Finding a target change in volume per atom among cadmium-doped crystals

Among 10 cadmium-doped crystals, a change in volume per atom of -0.418 % (tolerance 0.100 %) is sought. Each candidate is calculated in turn with PET-OMat-S using UPET 0.3.1. Previously calculated distance to the site's neighbours for each candidate:

| candidate | crystal structure | defect | mean distance to neighbours (Å) |
|---|---|---|---|
| GaInSb2 | P3m1 | Cd-doped, cell of 36 atoms | 2.8047 |
| InAs | zinc blende | Cd-doped, cell of 32 atoms | 2.6688 |
| InSe | rock salt | Cd-doped, cell of 32 atoms | 2.9110 |
| AlAuO2 | P6_3/mmc | Cd-doped, cell of 32 atoms | 2.1841 |
| YSc2Ga2N5 | R-3m | Cd-doped, cell of 30 atoms | 2.3661 |
| In2AsP | R3m | Cd-doped, cell of 28 atoms | 2.6287 |
| ZnO | zinc blende | Cd-doped, cell of 32 atoms | 2.2009 |
| Zn3Hg2Se5 | R3m | Cd-doped, cell of 30 atoms | 2.6841 |
| Au | hcp | Cd-doped, cell of 36 atoms | 2.9489 |
| K2SnAs2S6 | P-3 | Cd-doped, cell of 33 atoms | 2.5316 |

The choice follows a trend seen in earlier results for cadmium-doped crystals: where the distance to the site's neighbours is larger, the change in volume per atom is mostly smaller. The search starts with Cd-doped YSc2Ga2N5, which gives 2.358 %. The result exceeds the target. Next is a crystal with a larger distance to the site's neighbours, Cd-doped GaInSb2 (2.8047 Å), which gives -0.367 %. This is the crystal that was looked for, after two runs.